The aim here is to find the pressure that gives BN (P-6m2) a lattice parameter a of 2.4768 Å, within 0.0006 Å. I ran the calculations with LDA in GPAW. The settings are limited to 0, 1.5, 3 and 6 GPa, so any run has to use one of them.

The first run, at 0 GPa, gave 2.4882 Å. The current value is too high. Pressure usually shortens the lattice parameters, so I chose 3 GPa as the next setting. It gave 2.4824 Å. A linear estimate from the last two runs points to about 5.9 GPa. I used 6 GPa, the closest available setting, and it gave 2.4771 Å. Since this lies within the tolerance, no further runs were needed. The search took three runs in total.

For reference, here are all of these runs in the order they were carried out.

```
pressure (GPa)   a (Å)
0               2.4882
3               2.4824
6               2.4771
```